## Finding the pressure that gives ZnGeN2 (R3m) a chosen change in volume per atom

At which pressure does the change in volume per atom of ZnGeN2 (R3m) reach -3.3 %, within 0.2 %? Calculations with PET-OMat-S in UPET answer this. Calculations are available only at the following settings: 2.5, 5, 7.5 and 10 GPa.

Our starting point is 7.5 GPa, which gives -4.7 %.

This is too low, and a single run does not show which way to go. So a second run is made at 5 GPa. It gives -3.3 %.

This is within the tolerance of the target, so the search ends here.